**Search over pressure for the density of NbCoO4 (Cmmm)**

At which pressure does NbCoO4 (Cmmm) reach a density of 5.98 g/cm³, within 0.02 g/cm³? Runs with WC in Quantum ESPRESSO answer this. The grid of settings is fixed at 0, 5, 10 and 15 GPa, so every run has to use one of these.

Starting at 0 GPa: 5.91 g/cm³.

As pressure raises the density, a value that is too low calls for a step toward 10 GPa. That run gives 6.13 g/cm³.

The last two runs put the target at about 3.2 GPa on a straight line. The closest setting, 5 GPa, gives 6.03 g/cm³.

0 GPa and 5 GPa are adjacent settings whose results enclose 5.98 g/cm³. Neither is within tolerance, so the search stops without a match. 5 GPa is nearer, at 6.03 g/cm³. By linear interpolation the target would be reached at about 2.9 GPa.